**The ionisation energy of films that contain indium and a search for a target value**

The task is to find which of 10 films that contain indium comes to an ionisation energy of 5.21 eV, allowing 0.04 eV. The candidates are calculated with PBEsol in VASP, one at a time.

From previous calculations, the mean nearest-neighbour distance is known for all of the candidates. These values are collected in the table.

```json
[
  {"candidate": "InSb(10-10)", "crystal structure": "wurtzite", "film": "11.9 Å", "mean nearest-neighbour distance (Å)": 2.7979},
  {"candidate": "In3AsPN(11-20)", "crystal structure": "P3m1", "film": "8.0 Å", "mean nearest-neighbour distance (Å)": 2.3352},
  {"candidate": "InAlSb2(110)", "crystal structure": "I-42d", "film": "6.7 Å", "mean nearest-neighbour distance (Å)": 2.7007},
  {"candidate": "GaInN2(010)", "crystal structure": "Pmc2_1", "film": "5.8 Å", "mean nearest-neighbour distance (Å)": 1.9531},
  {"candidate": "AlInSbAs(11-20)", "crystal structure": "P3m1", "film": "8.6 Å", "mean nearest-neighbour distance (Å)": 2.5414},
  {"candidate": "Al2GaIn2P5(010)", "crystal structure": "Cm", "film": "4.0 Å", "mean nearest-neighbour distance (Å)": 2.3363},
  {"candidate": "GaIn2As2P(010)", "crystal structure": "Cm", "film": "4.2 Å", "mean nearest-neighbour distance (Å)": 2.4164},
  {"candidate": "AlGaInSb3(010)", "crystal structure": "Imm2", "film": "4.4 Å", "mean nearest-neighbour distance (Å)": 2.6500},
  {"candidate": "In5As4P(11-20)", "crystal structure": "R3m", "film": "4.3 Å", "mean nearest-neighbour distance (Å)": 2.5595},
  {"candidate": "In2Se3(110)", "crystal structure": "Imm2", "film": "11.6 Å", "mean nearest-neighbour distance (Å)": 2.5426}
]
```

Earlier results for films that contain indium show that those with a larger mean nearest-neighbour distance mostly have a lower value of the ionisation energy. This was used to guide the choice of candidates.

The search starts with AlGaInSb3(010), which gives 4.89 eV.

Since the result is below the target, a crystal with a smaller mean nearest-neighbour distance is chosen next. This is GaIn2As2P(010), whose mean nearest-neighbour distance is 2.4164 Å, and it gives 5.23 eV.

This is within the tolerance of the target, so this crystal is the one that was looked for.